Using PET-OMat-S in UPET 0.3.1, we calculate the mean nearest-neighbour distance of 14 crystals that contain copper one after the other until one of them comes within 0.03 Å of 2.31 Å.

The mean atomic mass is known beforehand for all candidates and is given in the following table.

| candidate | structure | mean atomic mass (u) |
|---|---|---|
| KEuCu5Pd5 | Cmm2 | 86.7 |
| Co6CuPd | Pmm2 | 65.4 |
| MgCuO3 | R-3 | 27.2 |
| MnCuPt | P3m1 | 104.5 |
| Ta2AlCu | P4/mmm | 113.1 |
| Ga2Cu4O7 | P6_3/mmc | 38.9 |
| Ti2CuAg | P4mm | 66.8 |
| LaCu3Sn2 | P6/mmm | 94.5 |
| Y3Cu2 | P6_3/m | 78.8 |
| CuInS2 | P-4m2 | 60.6 |
| Ga2CoCu | Pmn2_1 | 65.5 |
| Al3Cu4 | C2/m | 47.9 |
| Cu2GeTeS2 | Imm2 | 65.2 |
| SrCaCu2O4 | P4/mmm | 39.8 |

Earlier results for crystals that contain copper show that those with a higher mean atomic mass mostly also have a larger mean nearest-neighbour distance. We used this to guide the choice of candidates.

The first candidate is Ta2AlCu, and its mean nearest-neighbour distance comes out as 2.78 Å. To bring the value down, we take Ti2CuAg, which has a lower mean atomic mass (66.8 u). This gives 2.70 Å. The result is above the target. We therefore pick Ga2Cu4O7, whose mean atomic mass is lower at 38.9 u, and obtain 1.96 Å. The next candidate is chosen with a straight line through the last two results, which meets the target at a mean atomic mass of about 52.1 u. This is closest to Al3Cu4 (47.9 u), which gives 2.56 Å. A linear estimate from the last two results gives a mean atomic mass of about 44.1 u. The closest remaining candidate is SrCaCu2O4, at 39.8 u. It gives 2.11 Å. It is worth recording how this search ended. The runs completed so far, read alongside the search rule, indicate that the crystal we are looking for should have a mean atomic mass between 39.8 u and 47.9 u. None of the remaining candidates lies in that window, so the search closes without a result. Of the crystals computed, SrCaCu2O4 came closest, with 2.11 Å.